### Biaxial strain in the (0001) plane as a means of setting the minimum direct gap of Si3N4 (P31c)

The aim is to determine the biaxial strain in the (0001) plane for which Si3N4 (P31c) attains a minimum direct gap of 5.00 eV, within a tolerance of 0.03 eV. The calculations are carried out in SIESTA with PBEsol. Calculations are available only at the following settings: -3.6, -2.4, -1.2 and 0 %.

Starting at 0 %, the value obtained is 4.55 eV.

At the extreme setting used first, the value was too low. This leaves only the settings on one side to be tried. The run at -1.2 % gives 4.78 eV.

Linear estimation from the two latest results suggests a setting of about -2.3 %. The nearest one available, -2.4 %, returns 4.98 eV.

With this result inside the tolerance, the search is complete after three runs.

The following table records every run discussed here, in the sequence of execution.

| strain (%) | minimum direct gap (eV) |
|---|---|
| 0 | 4.55 |
| -1.2 | 4.78 |
| -2.4 | 4.98 |